The task is to find a formation energy of −0.5046 eV/atom, within 0.0900 eV/atom, among 11 crystals of space group Cmmm. Candidates are calculated one at a time using r2SCAN in VASP 6.6.1. Earlier calculations already provide the volume per atom for every candidate, listed here.

| candidate | volume per atom (Å³) |
|---|---|
| Hf3SiO8 | 11.2 |
| TaWO4 | 11.4 |
| Al3Ni2Ru | 12.3 |
| TiNbGe2 | 16.4 |
| ZrSi | 18.3 |
| VSi | 12.7 |
| VCrO4 | 9.7 |
| TiSiGe2O8 | 9.2 |
| TiNbAl6 | 15.7 |
| Ba3Co | 47.2 |
| ZnCd3Te4 | 27.6 |

In earlier results for crystals of space group Cmmm, the volume per atom and the formation energy mostly rose together, with a larger volume per atom matching a higher formation energy. This informs which candidate comes next.

The first result, for VCrO4, is −2.4482 eV/atom. Too low. The next choice is ZnCd3Te4, whose volume per atom of 27.6 Å³ is larger, and its result is −0.3540 eV/atom. This is too high, so the next candidate has a smaller volume per atom: ZrSi, with 18.3 Å³. It gives −0.5617 eV/atom. That meets the target of −0.5046 eV/atom within the tolerance. The search ends here, after three runs.